## Finding the pressure that gives SiGe (Cm) a target lattice parameter c

At which pressure does the lattice parameter c of SiGe (Cm) come to 6.46 Å, within 0.01 Å? Calculations with optB88-vdW in CP2K 2026.2 answer the question. For this question, the data set offers runs at 0, 1, 2 and 3 GPa and nowhere else.

The search begins at 0 GPa, which gives 6.54 Å.

The value so far is too high. Since pressure usually shortens the lattice parameters, the search moves to 2 GPa, which gives 6.48 Å.

A straight line through the two latest runs hits the target at roughly 2.7 GPa. At 3 GPa, the nearest available setting, the result is 6.46 Å.

That matches the target of 6.46 Å within the tolerance, and the search ends after three runs.